# Finding the strain along [0001] under uniaxial stress that gives B3SbAs2 (P3m1) a wanted volume per atom

This entry determines, by MACE-MPA-0 calculations in MACE, the strain along [0001] under uniaxial stress at which B3SbAs2 (P3m1) attains a volume per atom of 15.223 Å³ within 0.008 Å³. I can only run calculations at the following settings: -2.4, -1.6, -0.8 and 0 %.

A first calculation at 0 % yields 15.370 Å³. With the value too high at this point, I use the fact that stretching a crystal usually gives it more volume. Accordingly I run −1.6 % next, which gives 15.268 Å³. Drawing a straight line through the two latest results, I expect the target at roughly −2.31 %. The nearest setting I can use is −2.4 %. It gives 15.219 Å³. This meets the target of 15.223 Å³ within the tolerance, so no further run is needed.